### Finding the pressure that gives La2ScAlO6 (P4/mmm) a target lattice parameter c

At what pressure does the lattice parameter c of La2ScAlO6 (P4/mmm) reach 3.9436 Å, to within 0.0030 Å? This is answered with a series of CHGNet 0.3.0 calculations in the chgnet package. Only the settings 0, 2, 4, 6 and 8 GPa are available for runs in this workflow.

Starting at 0 GPa gives a value of 3.9908 Å.

Because pressure usually shortens the lattice parameters and the current value is too high, the workflow selects 2 GPa as the next setting. It returns 3.9746 Å.

A linear estimate from the last two results puts the target at roughly 5.8 GPa, so the next run is at 6 GPa. It gives 3.9429 Å.

This lies within the tolerance, so the search ends.

All runs from this workflow are summarised in the following table, in order of execution.

| pressure (GPa) | c (Å) |
|---|---|
| 0 | 3.9908 |
| 2 | 3.9746 |
| 6 | 3.9429 |